The search looks among 13 films that contain magnesium for one with a work function of 3.913 eV ± 0.040 eV. Candidates are calculated one by one with PBE in VASP. Earlier calculations give the mean nearest-neighbour distance of each candidate, listed below.

```
candidate        crystal structure                     film  mean nearest-neighbour distance (Å)
MgPb(110)                   P4/mmm                   13.1 Å                               3.2113
Mg5Ni2O7(110)                    –  10 Å, Ni at the surface                               2.0568
MgAl2(100)                    Cmcm                    4.2 Å                               2.8794
MgNi4HgSi2(110)                  –   8 Å, Mg at the surface                               2.4147
Mg5Ge(10-10)                   R32                    6.3 Å                               2.8137
Mg3Ru2(001)                 P4_132                    5.2 Å                               2.6221
MgZn(100)                     Pmmn                    6.2 Å                               2.7368
Li2LuMg(110)               Heusler                   10.0 Å                               2.9878
MgFeB4(11-20)               P6/mmm                    7.5 Å                               1.9128
MgHfPd(110)                      –  10 Å, Mg at the surface                               2.6947
Mg7Ag2Au3(0001)                  –  13 Å, Ag at the surface                               2.7051
Mg3ScCd2(110)                    –   8 Å, Sc at the surface                               2.9995
BaSr2LaMg4(010)                  –   8 Å, La at the surface                               3.3464
```

Among films that contain magnesium, a larger mean nearest-neighbour distance has mostly gone with a smaller work function in earlier results, and the search uses this as a guide.

We start with MgZn(100): 3.303 eV. Too low. Next is MgNi4HgSi2(110), whose mean nearest-neighbour distance is smaller at 2.4147 Å. Result: 4.147 eV. A straight line through the last two results puts the target at a mean nearest-neighbour distance of about 2.5040 Å. Of the remaining crystals, Mg3Ru2(001) comes nearest (2.6221 Å) and gives 3.897 eV. The search therefore ends: this is the crystal sought.